So, for W3Mo5N8 (P-3m1): which strain along [1-100] under uniaxial stress brings its mean nearest-neighbour distance to 2.143 Å, to within 0.001 Å? We'll work it out with PBEsol, using VASP 6.6.1. The runs are limited to -3, -2, -1 and 0 %, with nothing in between.

Our first run is at 0 %, and it comes out at 2.147 Å.
We know that stretching a crystal usually moves its atoms apart. With the current value too high, the sensible next step is -1 %, and that gives 2.140 Å.
So the search ends without a match. The settings -1 % and 0 % sit next to each other and bracket 2.143 Å, yet both miss the tolerance. The best we have is -1 % with 2.140 Å, and interpolating linearly puts the target at roughly -0.6 %.